**Tuning the lattice parameter c of Sc2Ga2InN5 (R3m) by pressure**

I want to find the pressure at which Sc2Ga2InN5 (R3m) has a lattice parameter c of 38.14 Å, within 0.02 Å. For this, I run r2SCAN calculations in VASP. The set of settings I can compute is fixed to 0, 1.5, 3 and 6 GPa, and no other setting can be checked.

Run 1 is at 0 GPa. It gives 38.22 Å.

So far the value is too high. It is known that pressure usually shortens the lattice parameters. I therefore choose 1.5 GPa as the next setting and obtain 38.13 Å.

This is within the tolerance, so I stop here.

Interpolating the results, exactly 38.14 Å corresponds to about 1.33 GPa.